Selection of a crystal by minimum direct gap from crystals that contain sulfur

Among 13 crystals that contain sulfur, we search for one with a minimum direct gap of 2.725 eV, within 0.100 eV. Candidates are calculated one at a time with B1WC in VASP 6.6.1. All structures had been relaxed with r2SCAN before these calculations.

The candidates, with their known mean atomic mass:

```
candidate   structure  mean atomic mass (u)
Pb5SeS4          C2/m                 124.3
TiSnS4            I-4                  49.1
SnS              Pnma                  75.4
AlGa2Ag3S6       P31c                  56.9
Cu2HgSiS4      Pmn2_1                  60.5
BeAg2SnS4         I-4                  59.0
Ga2TeSeS           Cc                  75.6
Ca5SeS4          C2/m                  40.8
Na2BeSnS4         I-4                  37.7
Mg2ZnCdS4        P3m1                  44.3
AgCSN             R3m                  41.5
BeAu2SnS4         I-4                  81.2
LiCSN             R3m                  16.3
```

Earlier results for crystals that contain sulfur show that those with a higher mean atomic mass mostly have a smaller minimum direct gap, which guides the choice.

The first candidate is LiCSN, with a minimum direct gap of 6.078 eV.

To lower the result, BeAu2SnS4 is chosen for its higher mean atomic mass of 81.2 u. It gives 0.907 eV.

A straight line through the last two points meets the target at a mean atomic mass of about 58.4 u, so BeAg2SnS4 (59.0 u) is next. It gives 1.999 eV.

Linear estimation from the last two results suggests a mean atomic mass near 44.2 u. Among the remaining crystals, Mg2ZnCdS4 with 44.3 u is closest and gives 2.987 eV.

By a straight line through the two latest results, the target lies near a mean atomic mass of 48.2 u. TiSnS4, at 49.1 u, is nearest and gives 2.285 eV.

No untried candidate has a mean atomic mass between 44.3 u and 49.1 u, the interval that the results and the search rule give for a target of 2.725 eV. The search therefore stops here. The nearest value was 2.987 eV, for Mg2ZnCdS4.